Here we search for the biaxial strain in the (001) plane that gives Zr3TiO8 (I-42m) a density of 5.38 g/cm³, with a tolerance of 0.01 g/cm³, by running PBE calculations in the unnamed plane-wave code. Runs are available at -1.5, -0.75, 0, +0.75 and +1.5 % and at no other settings.

Starting at +0.75 %, the calculation returns 5.44 g/cm³.

The result is too high, and stretching a crystal usually lowers its density. Following that, we choose +1.5 % for the next run and obtain 5.39 g/cm³.

This is within the tolerance of the target, so the search ends here after two runs.